At which pressure does the minimum optical phonon frequency of InAlN2 (P3m1) reach 134 cm⁻¹, within 1 cm⁻¹? To answer this, calculations with PBEsol in VASP 6.6.1 are run at several settings. A run is possible at each of 0, 5, 10, 15 and 20 GPa, and these are the only settings we can use.

A first calculation at 5 GPa returns 138 cm⁻¹. This is too high, and a single run does not tell us which way to move, so a second run is made at 15 GPa. It gives 130 cm⁻¹. Drawing a straight line through the two latest results, we expect the target near 10.0 GPa. We therefore run at 10 GPa, the closest setting available, and obtain 134 cm⁻¹. This lies within the tolerance of the target, so the search ends here.